# Selection among crystals that contain gallium by volume per atom

This section searches 9 crystals that contain gallium for a volume per atom of 16.07 Å³ within 0.50 Å³, calculating one candidate after another with RPBE+D4 in VASP. Values of mean atomic mass, already known for all candidates, are as follows.

| candidate | mean atomic mass (u) |
|---|---|
| GaN (zinc blende) | 42 |
| GaP (wurtzite) | 50 |
| GaSb (zinc blende) | 96 |
| GaP (zinc blende) | 50 |
| GaAs (wurtzite) | 72 |
| GaF (CsCl type) | 44 |
| GaN (rock salt) | 42 |
| ScGa3 (Cu3Au type) | 64 |
| GaF (zinc blende) | 44 |

In earlier results for crystals that contain gallium, the volume per atom mostly rises with the mean atomic mass: a higher mean atomic mass goes with a larger volume per atom. The candidates are chosen accordingly.

The first candidate is GaN (zinc blende), with a volume per atom of 11.21 Å³. The value is below the target, which calls for a higher mean atomic mass. ScGa3, at 64 u, gives 16.31 Å³. The tolerance is met, and this crystal is the one looked for. The search took two runs.